Selecting from crystals of space group Pm-3m by longitudinal speed of sound

The task is to find, among 10 crystals of space group Pm-3m, a crystal with a longitudinal speed of sound of 4.447 km/s within 0.200 km/s. We use LDA in CP2K and treat the candidates one by one. The following table gives, for every candidate, the volume per atom known from earlier calculations.

<table>
<tr><th>candidate</th><th>volume per atom (Å³)</th></tr>
<tr><td>Al4AsP3</td><td>16.181</td></tr>
<tr><td>Cr3AlN</td><td>10.533</td></tr>
<tr><td>Ca4Te3Se</td><td>28.907</td></tr>
<tr><td>ScAl3N4</td><td>8.932</td></tr>
<tr><td>Ca4TeSe3</td><td>26.100</td></tr>
<tr><td>Ca3AsCl3</td><td>25.476</td></tr>
<tr><td>Cd3PbS4</td><td>20.709</td></tr>
<tr><td>In4SeS3</td><td>22.031</td></tr>
<tr><td>Cr3GaN</td><td>10.519</td></tr>
<tr><td>Cr3InN</td><td>11.332</td></tr>
</table>

The choice of the next candidate follows a trend seen in earlier results for crystals of space group Pm-3m: a larger volume per atom mostly comes with a lower longitudinal speed of sound.

A first calculation, for Cr3GaN, returns 7.805 km/s. The value lies above the target. We therefore choose Cd3PbS4, with a larger volume per atom of 20.709 Å³, and obtain 4.360 km/s. The crystal therefore satisfies the condition, and the search stops here.